Goal for Al2SbP (R3m): find the pressure that gives a lattice parameter c of 20.041 Å, to within 0.030 Å. Runs are done in the unnamed code at the PBEsol level. We can set up runs at 0, 2, 4, 6 and 8 GPa and at no other setting.

Beginning with 0 GPa, the value comes out at 20.215 Å.
Pressure usually shortens the lattice parameters. With the value too high, that points to 2 GPa as the next setting. Result: 20.033 Å.
Target reached, and the search ends after two runs.